## Dependence of the lattice parameter c of Pt2Si (I4/mmm) on the pressure

The aim here is to find the pressure that gives Pt2Si (I4/mmm) a lattice parameter c of 5.9116 Å within 0.0050 Å. All calculations were done with PBEsol in GPAW. Only 0, 2, 4, 6 and 8 GPa can be used as settings.

Starting at 6 GPa, I obtain 5.8870 Å.
At this point the result was too low. It is known that pressure usually shortens the lattice parameters, so the next run used 4 GPa and gave 5.9102 Å.
This is within the tolerance of the target, so I stopped the search here.